## Finding the biaxial strain in the (11-20) plane that gives Y2ScInN4 (R3m) the wanted mean nearest-neighbour distance

This search looks for the biaxial strain in the (11-20) plane that gives Y2ScInN4 (R3m) a mean nearest-neighbour distance of 2.3625 Å, within 0.0008 Å. All runs use PET-OMat-S in UPET. The available settings are -0.5, 0, +0.5 and +1 %, and no others can be run.

At 0 %, the first calculation gives 2.3598 Å. So far the result is too low. The physics helps here: stretching a crystal usually moves its atoms apart. Following that, we go to +1 %, which gives 2.3653 Å. A straight line through the last two runs reaches the target at about +0.49 %. The nearest available setting is +0.5 %, which gives 2.3623 Å. The target of 2.3625 Å is met within the tolerance, and the search ends here.